### Setting the minimum direct gap of BaSrZr2O6 (Amm2) by biaxial strain in the (100) plane

Calculations with HSE06@PBE in GPAW 26.7.0 determine at which biaxial strain in the (100) plane the minimum direct gap of BaSrZr2O6 (Amm2) reaches 5.58 eV, to within 0.01 eV. All calculations use structures previously relaxed with PBE. Only the settings 0, +0.8, +1.6 and +2.4 % can be computed.

At 0 %, the first run yields 5.41 eV. The opening run, at an extreme setting, gave too low a value. That leaves settings on a single side. Next is +0.8 %, with a result of 5.45 eV. That moved toward the target but fell short, so the search continues to +1.6 %, which gives 5.51 eV. Drawing a straight line through the last two points puts the target near +2.53 %. At +2.4 %, the nearest available setting, the value is 5.58 eV. The value falls within the tolerance, and no further runs are needed.

The table gives every run from this text, in order of execution.

```json
[
  {"strain (%)": 0, "minimum direct gap (eV)": 5.41},
  {"strain (%)": 0.8, "minimum direct gap (eV)": 5.45},
  {"strain (%)": 1.6, "minimum direct gap (eV)": 5.51},
  {"strain (%)": 2.4, "minimum direct gap (eV)": 5.58}
]
```